**Searching films with (11-20) faces for a wanted electron affinity**

We look among 17 films with (11-20) faces for one with an electron affinity of 3.3 eV, within 0.1 eV. Each candidate is calculated separately with PBE in VASP 6.6.1. The structures used here were not relaxed with the same method: they had been relaxed with PBEsol beforehand. Earlier calculations give the band gap of each candidate, as listed in the table below.

| candidate | crystal structure | film | band gap (eV) |
|---|---|---|---|
| HgSe(11-20) | wurtzite | 8.7 Å | 0.77 |
| InN(11-20) | wurtzite | 10.6 Å | 0.37 |
| AlTlSeS(11-20) | R3m | 5.5 Å | 2.10 |
| Cs2BrCl(11-20) | R-3m | 10.0 Å | 4.00 |
| Al2BAs3(11-20) | P3m1 | 9.5 Å | 0.55 |
| YAlO3(11-20) | R-3c | 10.5 Å | 4.13 |
| SnC(11-20) | wurtzite | 8.9 Å, H-capped | 2.20 |
| Be3CdSeS3(11-20) | R3m | 9.0 Å | 1.75 |
| GeSnTeS(11-20) | R3m | 6.2 Å | 0.38 |
| La2O3(11-20) | P-3m1 | 5.9 Å | 2.34 |
| LiNbO3(11-20) | R3c | 5.1 Å | 3.55 |
| AlBN2(11-20) | P3m1 | 10.0 Å | 2.53 |
| BaHfN2(11-20) | R3m | 3.6 Å | 1.02 |
| Hg2TeS(11-20) | R3m | 4.4 Å | 1.29 |
| Ge2Sn(11-20) | P3m1 | 4.2 Å, H-capped | 1.61 |
| B2PN(11-20) | P3m1 | 7.2 Å | 0.98 |
| ZnSiP2(11-20) | R3m | 7.5 Å | 0.54 |

What we know from films with (11-20) faces is that a larger band gap tends to come with a smaller electron affinity. The choice of candidates follows from this.

The first candidate is Hg2TeS(11-20), and its electron affinity comes out as 3.9 eV. The value exceeds the target, so AlTlSeS(11-20), with a larger band gap of 2.10 eV, comes next and gives 3.3 eV. The search ends here, since this is the crystal we wanted.